### Screening crystals that contain fluorine by band gap

The search is for a crystal among 10 crystals that contain fluorine whose band gap is 7.0 eV, within 0.1 eV. Candidates are calculated one at a time with PBE+D3 in GPAW 26.7.0.

Previous calculations provide the mean nearest-neighbour distance for all candidates.

| candidate | mean nearest-neighbour distance (Å) |
|---|---|
| KMgF3 (cubic perovskite) | 2.19 |
| BaSrF4 (P4/mmm) | 2.58 |
| MgF2 (R-3m) | 2.03 |
| ZnF2 (rutile) | 2.04 |
| MgF2 (rutile) | 2.00 |
| BaClF (P4/nmm) | 2.85 |
| BaSrCl2F2 (Imma) | 2.75 |
| CsKMg2F6 (Fm-3m) | 2.25 |
| K2SiF6 (Fm-3m) | 1.98 |
| SrClF (P4/nmm) | 2.70 |

The choice of candidates rests on earlier results for crystals that contain fluorine: in these, a larger mean nearest-neighbour distance usually comes with a smaller band gap. K2SiF6 is taken first, with a result of 7.4 eV. Too high a result calls for a larger mean nearest-neighbour distance. The choice falls on MgF2 (R-3m), whose mean nearest-neighbour distance is 2.03 Å, and it gives 6.7 eV. To raise the value, a crystal with a smaller mean nearest-neighbour distance is needed. MgF2 (rutile), with 2.00 Å, gives 7.0 eV. The result agrees with 7.0 eV within the tolerance, which identifies this crystal as the one sought.